Among 12 crystals of space group C2/m, the one with a minimum direct gap of 1.5 eV, within 0.1 eV, is sought. The minimum direct gap is calculated for one candidate at a time with PBE in VASP. The following table lists the formation energy of the candidates as determined in earlier calculations.

| candidate | formation energy (eV/atom) |
|---|---|
| Rb2LaLuS4 | −1.8548 |
| Sc2AlInN4 | −1.0767 |
| Co2PbAs2H2O10 | −1.1099 |
| AlGa4N5 | −0.2207 |
| Sc4PClO4 | −2.8245 |
| Si3GeO8 | −2.3488 |
| Sc2O3 | −3.4367 |
| Ca4CSI2 | −1.1845 |
| Si4Ge | 0.0112 |
| Mg5Te3Se2 | −0.9596 |
| NaSc2AgO4 | −2.5045 |
| La4PClO4 | −2.9581 |

For crystals of space group C2/m, a higher formation energy has been found in earlier results to go mostly with a smaller minimum direct gap, and the selection was guided accordingly.

The search is started with Co2PbAs2H2O10, which gives 0.5 eV. This result is too low, so a crystal with a lower formation energy is taken next: Rb2LaLuS4, with a formation energy of −1.8548 eV/atom. It gives 2.5 eV. The straight line through the latest two results reaches the target near a formation energy of −1.4824 eV/atom. Ca4CSI2, whose formation energy of −1.1845 eV/atom is the closest of the remaining candidates, is calculated next and gives 0.9 eV. No further candidate was identified. On the basis of the calculated values and the rule applied throughout the search, a formation energy between −1.8548 eV/atom and −1.1845 eV/atom would be required, and no untried crystal lies in this range. The closest value obtained was 0.9 eV, for Ca4CSI2.